We seek the share of Ta replaced by V at which the lattice parameter b of Ta5NbC3 (Cm) equals 3.1286 Å to within 0.0010 Å. The calculations use SevenNet-l3i5 as implemented in SevenNet. Runs are limited to 0, 5, 10 and 20 %, and no intermediate settings are available.

Starting at 20 %, we obtain 3.1109 Å. At the extreme setting used first, the value was too low. Settings on one side are therefore the only ones left, and 10 % was tried next. It gave 3.1233 Å.

A straight line through the last two runs reaches the target at about 5.7 %. The nearest available setting is 5 %, which gives 3.1288 Å. This agrees with the target of 3.1286 Å within the tolerance, and the search ends after three runs.